Which of 15 crystals that contain sodium has a maximum zone-centre phonon frequency without LO shift of 141 cm⁻¹, within 10 cm⁻¹? The maximum zone-centre phonon frequency without LO shift is calculated for one candidate at a time, with LDA in GPAW.

Each candidate has a known volume per atom from earlier calculations. See the table.

```
candidate     structure  volume per atom (Å³)
RbNaPb2Br6       P4/mmm                38.075
NaCdP            P6_3mc                23.866
CsNa2P          Heusler                25.254
NaSnAs           P6_3mc                25.789
Na2Ca3Te4         P-43m                38.597
NaLi2As         Heusler                15.533
NaTi2BiO6          P4mm                11.720
NaInF4             R-3m                11.981
NaInS2             R-3m                19.900
Na2MgZnAs2        P-4m2                20.218
Na2O             rutile                15.620
NaScS2             R-3m                18.871
Na2Mg3Te4         P-43m                31.984
CsNa2As         Heusler                26.660
NaAu2       cubic Laves                19.412
```

The rule for crystals that contain sodium is simple. A larger volume per atom mostly comes with a lower maximum zone-centre phonon frequency without LO shift. So volume per atom guides the search.

We begin with NaScS2 and get 345 cm⁻¹. Above the target. The next candidate, CsNa2As, has a larger volume per atom of 26.660 Å³. It gives 143 cm⁻¹. So this is the crystal we wanted. It meets 141 cm⁻¹.